# Adjustment of biaxial strain in the (010) plane to reach a prescribed density for BeGeTeC (I2_12_12_1)

For BeGeTeC (I2_12_12_1), the biaxial strain in the (010) plane giving a density of 5.47 g/cm³ within 0.01 g/cm³ is located with PBEsol calculations in GPAW. Calculations can be carried out only at -1.5, 0, +1.5 and +3 %.

The calculation at +3 % yields 5.41 g/cm³.

It is known that stretching a crystal usually lowers its density. With the current value too low, +1.5 % was therefore chosen next, and 5.47 g/cm³ was obtained. This is within the tolerance, and the search ends.